**Searching crystals of space group C2/m for a given band gap**

Which of 10 crystals of space group C2/m has a band gap of 2.04 eV, within 0.05 eV? To answer this, the candidates are calculated one at a time with PBE in PySCF 2.15.1. These calculations start from structures relaxed with PBEsol.

The candidates and their known values of mean atomic mass are shown below.

```
candidate  mean atomic mass (u)
In                       114.82
WMoSi4                    65.36
AuSe                     137.97
Bi                       208.98
CoH4Cl2O2                 18.43
CuH4Cl2O2                 18.94
Si5Ge                     35.51
In2IBr                   109.11
FeH4Cl2O2                 18.09
MnH4Cl2O2                 17.99
```

The choice is guided by earlier results. For crystals of space group C2/m, those with a higher mean atomic mass mostly show a smaller band gap.

The first candidate is FeH4Cl2O2. Its band gap comes out as 0.00 eV.

Since this is too low, MnH4Cl2O2 is chosen next. Its mean atomic mass, 17.99 u, is lower. It gives 2.01 eV.

The value is close enough to 2.04 eV. This crystal is therefore the answer.